Which of 13 crystals of space group Cm that contain oxygen has a density of 6.7 g/cm³, within 0.1 g/cm³? The density is calculated for one candidate at a time with MACE-MPA-0 in MACE.

Known values of mean atomic mass for the candidates are as follows.

```
candidate      mean atomic mass (u)
La3ScO6                       55.77
Zn6TeSO4                      51.33
Hf2TiSnO8                     54.30
CuSn5O6                       62.76
LuY3Si6N8O6                   34.09
LaY3Si6N8O6                   32.59
Na2LiC3N3O3                   14.91
Mg2Zn2CdO5                    37.18
Sc2TiGeO7                     29.31
Mg2TiSn3O10                   38.29
Sc2TiSnO7                     33.50
LaY3O6                        50.16
Al4Si2GeSnO14                 26.34
```

Among crystals of space group Cm that contain oxygen, a higher mean atomic mass has mostly gone with a higher density in earlier results. The choice of candidates follows this rule. Al4Si2GeSnO14 is taken first and gives 3.9 g/cm³. Too low, so the search turns to a higher mean atomic mass, choosing Hf2TiSnO8 (54.30 u), which gives 6.6 g/cm³. It is thus the crystal sought, found after two runs.